Selection from crystals of space group I4/mmm by density

The aim was to find which of 11 crystals of space group I4/mmm had a density of 3.5 g/cm³, within 0.3 g/cm³. The density was calculated for one candidate at a time with PBEsol in the unnamed code.

Known values of the mean atomic mass for the candidates were as follows:

```
candidate  mean atomic mass (u)
Bi                          209
HfH2                         60
MgF                          22
CoSi2                        38
MoSi2                        51
Sb                          122
Pb                          207
Sc                           45
La3Ni2O7                     54
Cd                          112
P                            31
```

Previous results for crystals of space group I4/mmm indicated that the density mostly rose with the mean atomic mass, those with a higher mean atomic mass having a higher density. The search followed this.

For Cd, the first candidate, the density came out as 8.8 g/cm³. Since the value exceeded the target, MgF, with its lower mean atomic mass of 22 u, was taken next, giving 2.6 g/cm³. By a straight line through the last two points, the target lay at a mean atomic mass of about 35 u. Among the remaining candidates CoSi2 was nearest (38 u) and gave 5.1 g/cm³. A linear estimate from the last two results pointed to a mean atomic mass of about 28 u. The nearest remaining candidate was P (31 u), which gave 3.5 g/cm³. The crystal sought had been found, after four runs.